The search covers 11 crystals of space group P6_3mc and looks for a band gap of 2.5 eV within 0.1 eV. Each candidate is calculated in turn with r2SCAN in VASP 6.6.1. The table lists the formation energy for each candidate, taken from earlier calculations.

| candidate | formation energy (eV/atom) |
|---|---|
| GeSn3C2 | 0.72 |
| RbCdBr3 | -1.55 |
| AgSnN | 0.38 |
| SrSnO3 | -2.23 |
| SrSnSe3 | -0.96 |
| SrSnS3 | -1.10 |
| CdPbSe2 | -0.63 |
| Na6ZnSe3S | -1.23 |
| RuWCN | 0.22 |
| TaSbC2 | 0.54 |
| ZnO | -1.66 |

Within crystals of space group P6_3mc, candidates with a higher formation energy have mostly shown a smaller band gap in earlier results, which directs the selection.

Run 1: RbCdBr3, giving 3.4 eV. To lower the result, SrSnSe3 is tried, with a higher formation energy of -0.96 eV/atom. It gives 0.0 eV. The last two results give a linear estimate of about -1.39 eV/atom for the formation energy, so Na6ZnSe3S, at -1.23 eV/atom, is next. It gives 2.5 eV. With this crystal the target 2.5 eV is met, and the search ends after three runs.